At which biaxial strain in the (001) plane does Al3Cu4 (C2/m) have a volume per atom of 12.56 Å³? A deviation of up to 0.02 Å³ is accepted. The search uses PBEsol calculations run in VASP. Only the settings -2, -1, 0, +1 and +2 % are available for runs.

The search starts at 0 %. The result is 12.80 Å³.

The current value is too high. It is known that stretching a crystal usually gives it more volume. The next setting is chosen on that basis. The run uses −2 %. It gives 12.56 Å³. The condition is fulfilled. No further runs are needed.